This section describes a search for the pressure that brings the change in volume per atom of Lu2Ge2O5 (P-3m1) to -17.30 %, with a tolerance of 0.20 %. All runs use PET-MAD-S 1.6 in UPET. Calculations can be performed only at 1.5, 3, 4.5 and 6 GPa.

At 4.5 GPa, a value of -16.72 % is obtained in the first run. The value obtained so far lies above the target. To determine the direction in which to proceed, a run at 1.5 GPa is added, and -13.54 % is obtained.

The value moved away from the target. The setting is therefore changed in the opposite direction, to 6 GPa, where -17.86 % is obtained. The target of -17.30 % is bracketed by the results for 4.5 GPa and 6 GPa, two adjacent settings, and no further setting can be tried. Since neither result is within the tolerance, the search is ended without a match. The closest result, -17.86 %, belongs to 6 GPa. Interpolating linearly gives about 5.3 GPa for the target.